Screening crystals of space group P4/mmm by net spin moment per atom

We look for a crystal among 8 crystals of space group P4/mmm with a net spin moment per atom of 1.31 μB. A result within 0.04 μB counts. Each candidate is calculated on its own with LAK in VASP. The crystal structures were relaxed with PBE before these calculations. Earlier calculations give the density of states near the Fermi level for each candidate. They are listed in the table below.

```json
[
  {"candidate": "CoPt", "DOS within 0.2 eV of the Fermi level (states/eV per atom)": 0.727},
  {"candidate": "Sr2Co2O5", "DOS within 0.2 eV of the Fermi level (states/eV per atom)": 0.439},
  {"candidate": "Fe2Co2N", "DOS within 0.2 eV of the Fermi level (states/eV per atom)": 0.493},
  {"candidate": "Sr2VSbO6", "DOS within 0.2 eV of the Fermi level (states/eV per atom)": 0.111},
  {"candidate": "LaTiTeO2", "DOS within 0.2 eV of the Fermi level (states/eV per atom)": 0.352},
  {"candidate": "Ca2NbFeO6", "DOS within 0.2 eV of the Fermi level (states/eV per atom)": 0.085},
  {"candidate": "TaFeSn2O6", "DOS within 0.2 eV of the Fermi level (states/eV per atom)": 0.029},
  {"candidate": "NbFePb2O6", "DOS within 0.2 eV of the Fermi level (states/eV per atom)": 0.050}
]
```

The choice was guided by earlier results for crystals of space group P4/mmm. In that group, those with a higher density of states near the Fermi level mostly have a larger net spin moment per atom.

We start with Fe2Co2N. The result is 1.82 μB.

The value is too high, so the next crystal needs a lower density of states near the Fermi level. We try LaTiTeO2 (0.352 states/eV per atom) and get 0.12 μB.

We draw a straight line through the last two results. It meets the target at a density of states near the Fermi level of about 0.451 states/eV per atom. The nearest remaining crystal is Sr2Co2O5 (0.439 states/eV per atom). Its result is 0.65 μB.

The closest result was Fe2Co2N's, at 1.82 μB. It is still outside the range where the wanted crystal should be. That range is 0.439 states/eV per atom to 0.493 states/eV per atom for the density of states near the Fermi level, based on the results so far and the search rule. No untried candidate falls inside it, so the search ends here.